# Finding the pressure for a target volume per atom in Si5Ge4C3 (P3m1)

This search concerns Si5Ge4C3 (P3m1) and its volume per atom. The target is 16.181 Å³, with a tolerance of 0.050 Å³. The setting to vary is the pressure, and the runs use PBE+D3(BJ) in VASP 6.6.1. Runs can be carried out at 0, 2, 4 and 6 GPa and at no other settings.

The search starts at 0 GPa. The result is 16.905 Å³. At this point the value is too high. The relevant fact is that pressure lowers the volume per atom. This points to 2 GPa as the next setting. The run gives 16.536 Å³.

A straight line through the two latest runs suggests about 3.9 GPa. The run is made at 4 GPa, the closest available setting. It gives 16.213 Å³. This is within the tolerance of the target. The search stops here.